Among 13 crystals that contain cadmium, I want one whose longitudinal speed of sound is 3.618 km/s, within 0.100 km/s. I run SevenNet-l3i5 in SevenNet, one candidate after another.

The mean atomic mass is known in advance for all candidates:

| candidate | mean atomic mass (u) |
|---|---|
| ZnCdSn2O6 (Cm) | 51 |
| MgCdW2O8 (P2) | 53 |
| CdHg4Se5 (Imm2) | 131 |
| MgCdO2 (P4/mmm) | 42 |
| Cd2Ge2Bi2AsP (P1) | 112 |
| Mg3CdO4 (Pm-3m) | 31 |
| Cd2SeS (P3m1) | 84 |
| Sr4MgCdSi4O14 (P-4) | 34 |
| Cs2CdF4 (I4/mmm) | 65 |
| ZnCdHgSe3 (Imm2) | 103 |
| Rb2Cd8AsP5 (P2/m) | 81 |
| MgZn2Cd2HgO6 (Cm) | 56 |
| Zn2CdHg3S6 (P3m1) | 86 |

For crystals that contain cadmium, I know from earlier results that the longitudinal speed of sound is mostly lower when the mean atomic mass is higher. I pick candidates accordingly.

1. I begin with MgCdO2 and get a longitudinal speed of sound of 6.136 km/s.
2. That is above the target. Next is Zn2CdHg3S6, with a higher mean atomic mass of 86 u. Result: 3.614 km/s.

So this is the one, and I stop here.